Which of 10 crystals that contain zirconium has a mean nearest-neighbour distance of 3.0940 Å, within 0.0300 Å? The mean nearest-neighbour distance is calculated for one candidate at a time, with r2SCAN in VASP. Candidates and their known mean atomic mass:

<table>
<tr><th>candidate</th><th>mean atomic mass (u)</th></tr>
<tr><td>Zr2HfSnO8 (C222)</td><td>50.6</td></tr>
<tr><td>ZrTiSnPb3O9 (Cm)</td><td>68.2</td></tr>
<tr><td>BaSrZrHfO6 (P4/mmm)</td><td>59.1</td></tr>
<tr><td>CsRbZrF6 (P-3m1)</td><td>47.1</td></tr>
<tr><td>ZrCd3 (Cu3Au type)</td><td>107.1</td></tr>
<tr><td>ZrTaCN (P4/mmm)</td><td>74.5</td></tr>
<tr><td>Sr2ZrHfO6 (Pmm2)</td><td>54.1</td></tr>
<tr><td>ZrCu (CsCl type)</td><td>77.4</td></tr>
<tr><td>ZrTiSn2O6 (Pmm2)</td><td>47.3</td></tr>
<tr><td>Ba3ZrTi2Se9 (P4mm)</td><td>87.3</td></tr>
</table>

Among crystals that contain zirconium, a higher mean atomic mass mostly goes with a larger mean nearest-neighbour distance. This is known from earlier results. The search uses it to pick candidates.

1. Candidate 1 is Zr2HfSnO8. The calculated mean nearest-neighbour distance is 2.0610 Å.
2. Too low. So the next pick has a higher mean atomic mass. ZrCd3, with 107.1 u, gives 3.1034 Å.

This is the crystal the search was for. The search ends.